Among 11 crystals of three elements, one with a minimum direct gap of 2.490 eV, within 0.090 eV, is sought. The minimum direct gap is calculated for one candidate at a time at the SCAN level with GPAW 26.7.0. The mean atomic mass of each candidate, known beforehand, is listed below.

| candidate | structure | mean atomic mass (u) |
|---|---|---|
| BaLiH3 | cubic perovskite | 29.46 |
| SrTiO3 | P4mm | 36.70 |
| Si3GeO8 | C2 | 23.74 |
| HfPbO3 | cubic perovskite | 86.74 |
| HfSiC2 | R3m | 57.65 |
| NaSrSb | half-Heusler | 77.46 |
| ZrIrAs | half-Heusler | 119.46 |
| ZrInAu | half-Heusler | 134.34 |
| Al2AsP | P3m1 | 39.96 |
| K3TeF | Pm-3m | 52.78 |
| BaHgO2 | R-3m | 92.48 |

For crystals of three elements, it is known from earlier results that the minimum direct gap is mostly smaller where the mean atomic mass is higher. This relation is applied when candidates are chosen. HfSiC2 is calculated first and gives 1.582 eV. A lower mean atomic mass is sought next because the value is too low, and BaLiH3, with a mean atomic mass of 29.46 u, gives 3.069 eV. Linear estimation based on the last two results indicates a mean atomic mass of roughly 40.44 u. The candidate nearest to this, Al2AsP at 39.96 u, results in 2.441 eV. The target of 2.490 eV is thus met by this crystal, and no further candidates were examined.